We have 9 crystals of three elements and want one whose elastic constant C11 is 93.20 GPa, plus or minus 10.00 GPa. One candidate at a time, we calculate it with WC in SIESTA 5.4.2.

Each candidate's volume per atom is already known from earlier calculations, and the table shows them.

| candidate | structure | volume per atom (Å³) |
|---|---|---|
| Na7AgO4 | R-3m | 20.08 |
| Na4HgAs2 | R-3m | 27.87 |
| HfRuTe | half-Heusler | 20.47 |
| ScInN2 | P4/mmm | 12.13 |
| CdPb2Te3 | P-3m1 | 31.51 |
| Sc2GaN3 | I4/mmm | 10.80 |
| CaCdO2 | P4/mmm | 14.33 |
| TaFeSb | half-Heusler | 17.23 |
| Y2ZnRh | P4/mmm | 20.48 |

So for crystals of three elements, the earlier results suggest a rule: when the volume per atom is larger, the elastic constant C11 is mostly lower. We use that to pick candidates.

We start with Sc2GaN3, and its elastic constant C11 comes out at 417.44 GPa.

We're over the target, so the next candidate should have a larger volume per atom. Na4HgAs2 has 27.87 Å³, and it comes out at 43.76 GPa.

Too low. We go to a smaller volume per atom and take Y2ZnRh, whose volume per atom is 20.48 Å³. That gives 124.31 GPa.

We've now done three runs, and it's worth stepping back. The pattern in the results, together with the search rule, points to a volume per atom between 20.48 Å³ and 27.87 Å³. When we check the candidates we haven't run yet, none of them has a value there. So we stop here without a match, and the closest result remains 124.31 GPa for Y2ZnRh.